Finding a crystal with a target volume per atom among crystals of space group Pmm2 that contain ruthenium

Which of 8 crystals of space group Pmm2 that contain ruthenium has a volume per atom of 13.708 Å³, within 0.070 Å³? The volume per atom is computed one candidate at a time with PET-MAD-S 1.6 in UPET 0.3.1. For all candidates the mean atomic mass is known already:

<table>
<tr><th>candidate</th><th>mean atomic mass (u)</th></tr>
<tr><td>Zn2PdRu</td><td>84.6</td></tr>
<tr><td>TaRuP2</td><td>86.0</td></tr>
<tr><td>IrRu3</td><td>123.9</td></tr>
<tr><td>TiIr4RuW2</td><td>160.7</td></tr>
<tr><td>TaNbCo5Ru</td><td>83.7</td></tr>
<tr><td>Al4NiCuRhRu</td><td>54.3</td></tr>
<tr><td>Ir2RuW</td><td>167.3</td></tr>
<tr><td>CuRuWMo</td><td>111.1</td></tr>
</table>

For crystals of space group Pmm2 that contain ruthenium, previous calculations show mean atomic mass and volume per atom mostly rising together: a higher mean atomic mass, a larger volume per atom. The choice follows from that.

The first candidate is TiIr4RuW2, with a volume per atom of 14.697 Å³.

Too high. A lower mean atomic mass should help, so IrRu3 (123.9 u) comes next and yields 13.713 Å³.

That is the one, so no further candidates need to be checked.